At what strain along [010] under uniaxial stress does the band gap of ScAl2GaN4 (Pm) reach 2.93 eV, within 0.01 eV? Calculations with PBE in PySCF answer this question. The calculations start from structures relaxed with another method, PBEsol. The settings open to calculation are 0, +0.75, +1.5 and +2.25 %.

The first run, at 0 %, gives 3.07 eV. With the first run at the edge of the range and its value too high, one side of the range is closed. The next run is at +1.5 %. Its value is 2.98 eV.

A straight line through the last two runs reaches the target at about +2.33 %. The nearest available setting is +2.25 %, and it gives 2.94 eV. The result falls within the tolerance around the target. The search is complete after three runs.